For PbS (rock salt), the biaxial strain in the (111) plane is sought at which the in-plane stress equals -0.8 GPa, with a tolerance of 0.1 GPa. The values are obtained from calculations with PET-OMAD-S in UPET. Results can be obtained at -2, -1, +1 and +2 %, and at no other settings.

The starting point is +1 %, which gives 0.6 GPa. The result so far is too high. The relation that more stretching needs more tensile stress determines the side on which the search continues, and the calculation at -2 % yields -1.2 GPa.

A linear estimate based on the last two results places the target near -1.3 %. The run is therefore made at -1 %, the closest available setting, and yields -0.6 GPa. The search ends without a setting that meets the tolerance. The target of -0.8 GPa falls between the values obtained for -2 % and -1 %, two neighbouring settings, and the nearer result is that of -1 %, namely -0.6 GPa. Interpolating linearly between them gives an estimate of about -1.3 %.